Which of 13 crystals that contain cadmium has a maximum zone-centre phonon frequency without LO shift of 488.77 cm⁻¹, within 30.00 cm⁻¹? The maximum zone-centre phonon frequency without LO shift is calculated with CHGNet 0.3.0 in the chgnet package, one candidate at a time. The table lists the volume per atom of every candidate, taken from earlier calculations.

| candidate | volume per atom (Å³) |
|---|---|
| ZnCdW2O8 (P2) | 12.45 |
| KCdI3 (cubic perovskite) | 43.25 |
| MgCdW2O8 (P2) | 12.42 |
| ZnCdCo4O8 (F-43m) | 10.44 |
| CdCo2O3 (Cm) | 13.71 |
| BaSrCdO3 (Imm2) | 18.19 |
| MgCdCu4O6 (Cm) | 12.52 |
| CaCdCo4O8 (F-43m) | 11.04 |
| InCd (WC type) | 25.33 |
| Cd2AsCl (P3m1) | 31.27 |
| La2TiCdO6 (Fm-3m) | 13.67 |
| ZnCdSe2 (P-4m2) | 26.58 |
| MgZn4CdO6 (P3m1) | 13.11 |

Among crystals that contain cadmium, a larger volume per atom has mostly gone with a lower maximum zone-centre phonon frequency without LO shift in earlier results, and the choice follows this. For Cd2AsCl, the first candidate, the result is 152.88 cm⁻¹. To bring the value up, BaSrCdO3 follows, whose volume per atom of 18.19 Å³ is smaller. Result: 479.76 cm⁻¹. That matches the target of 488.77 cm⁻¹, so this is the crystal sought. The search ends after two runs.